Selecting from crystals of space group Pnma by density

Among 11 crystals of space group Pnma, we want one with a density of 3.41 g/cm³, give or take 0.20 g/cm³. The calculations use PBEsol in Quantum ESPRESSO 7.5 and treat one candidate per run. The table below lists the mean atomic mass of each candidate, which is already known.

| candidate | mean atomic mass (u) |
|---|---|
| LaMnO3 | 48.37 |
| NaMnPO4 | 24.70 |
| MoGe2 | 80.40 |
| ZnSnO3 | 46.42 |
| ZrNbP | 71.70 |
| Ca3Au | 79.30 |
| La2S2O | 71.59 |
| HfPtSi | 133.89 |
| TiPtSi | 90.34 |
| MgGeO3 | 28.99 |
| Cu2Ge | 66.57 |

For crystals of space group Pnma, earlier results suggest that the density is mostly higher when the mean atomic mass is higher. The choice of candidates follows this trend.

We start with Ca3Au, which gives 4.18 g/cm³.

The result is above the target. We move to a crystal with a lower mean atomic mass, La2S2O at 71.59 u, and obtain 5.33 g/cm³.

The result for La2S2O does not follow the rule of thumb and moves away from the target. We keep in mind that the mean atomic mass is not the only factor and go on. Since the value is too high, we pick LaMnO3, whose mean atomic mass is lower at 48.37 u. The calculation gives 6.87 g/cm³.

The result for LaMnO3 moved away from the target, against the rule of thumb, so the mean atomic mass is not all that counts. The search goes on. Since the value is too high, we pick NaMnPO4, whose mean atomic mass is lower at 24.70 u. The calculation gives 3.47 g/cm³.

This crystal therefore meets the target of 3.41 g/cm³, and the search is complete after four runs.